Targeting a given maximum zone-centre phonon frequency without LO shift within crystals of three elements

The search covers 12 crystals of three elements, looking for a maximum zone-centre phonon frequency without LO shift of 537 cm⁻¹ with a tolerance of 20 cm⁻¹. Each candidate is calculated separately with PBE in VASP. The table below lists the bulk modulus of every candidate, taken from earlier calculations.

| candidate | bulk modulus (GPa) |
|---|---|
| MgHg4S5 (R3m) | 51.2 |
| HfPtSi (half-Heusler) | 163.0 |
| Mg2In2O5 (P6_3/mmc) | 126.6 |
| ZnCdSe2 (Pmc2_1) | 50.2 |
| TaMoC2 (P4/mmm) | 327.8 |
| Nb2CN (P4/mmm) | 305.5 |
| La4BiSb (I4mm) | 49.1 |
| MgFeCo2 (Heusler) | 138.7 |
| In4As3P (I-42m) | 51.1 |
| Sn2TeSe (R-3m) | 44.4 |
| TiTaRu2 (P4/mmm) | 231.5 |
| Rb2HfCl6 (Fm-3m) | 9.9 |

Earlier results for crystals of three elements show that those with a higher bulk modulus mostly have a higher maximum zone-centre phonon frequency without LO shift, and this guides the choice of candidates.

First, MgHg4S5 is calculated, giving a maximum zone-centre phonon frequency without LO shift of 338 cm⁻¹.

Since the result falls short of the target, the next choice is HfPtSi, whose bulk modulus of 163.0 GPa is higher. It yields 252 cm⁻¹.

Contrary to the rule of thumb, HfPtSi takes the value further from the target, which shows that the bulk modulus alone does not decide it. The search goes on. With the result below the target, the search moves to a higher bulk modulus and takes TaMoC2 (327.8 GPa), which gives 589 cm⁻¹.

The last two results, taken along a straight line, suggest a bulk modulus of roughly 302.4 GPa. Among the candidates left, Nb2CN with 305.5 GPa is the closest match and gives 533 cm⁻¹.

With this result the crystal sought is found, and no further candidates are examined.